AlFe3 (Fm-3m): choosing the pressure to reach a target density

We want to find the pressure at which AlFe3 (Fm-3m) has a density of 7.38 g/cm³, give or take 0.02 g/cm³. The runs use PBEsol in GPAW 26.7.0. We can run the calculation at 0, 2.5, 5 and 10 GPa, and at no other setting.

We start at 0 GPa and obtain 7.03 g/cm³. The result so far is too low, and pressure raises the density. On that basis the search continues with 2.5 GPa, which returns 7.12 g/cm³. The last two points, joined by a straight line, suggest about 9.7 GPa. We take the nearest available setting, 10 GPa, which gives 7.39 g/cm³. With this result inside the tolerance, the search is complete. It took three runs in total.